Question: at which pressure does the Grüneisen parameter of ZnO (wurtzite) reach 0.311, within 0.080? Calculations with PET-OMAD-S in UPET are used to answer it. For this search, runs are limited to 0, 4, 8 and 12 GPa.

At 4 GPa, the first calculation yields 0.493. Since the value is too high and its dependence on the setting is not yet known, a second run is made at 0 GPa. It gives 0.618. Fitting a straight line to the last two results puts the target near 9.8 GPa. The run is made at 8 GPa, the nearest available setting, and gives 0.100. Between 4 GPa and 8 GPa there is no further setting, and the target of 0.311 lies between their two results. Neither result is within the tolerance. The best available result is 0.493 for 4 GPa. A straight line through both results crosses 0.311 at about 5.9 GPa.